For Y2Hf2O7 (Fd-3m), runs with PBE in VASP were used to locate the share of Hf replaced by Zr that gives a volume per atom of 13.21 Å³ ± 0.01 Å³. Results exist for the settings 0, 25, 50, 75 and 100 % only. Intermediate settings were not computed.

The run at 0 %, the first of the series, gives 13.16 Å³. A value that is too low at the outermost setting leaves only one direction open. This was the outcome of the first run, and the search continued with 25 %, which gave 13.21 Å³. The search therefore ends, having required two runs in total.